# Share of Fe replaced by Ni and the density of Fe2B (I4/mcm)

The task is to find the share of Fe replaced by Ni at which the density of Fe2B (I4/mcm) reaches 7.520 g/cm³, within 0.020 g/cm³. PET-OMat-S calculations in UPET provide the answer. The available runs cover 0, 25, 50 and 75 % and no settings in between.

The first run, at 50 %, gives 7.783 g/cm³. That is too high, and one run does not show which way to go, so the second run uses 25 %. It gives 7.626 g/cm³. A straight line through the last two runs reaches the target at about 8 %. The nearest available setting is 0 %, which gives 7.510 g/cm³. This is close enough to 7.520 g/cm³ to meet the tolerance, so no further runs follow.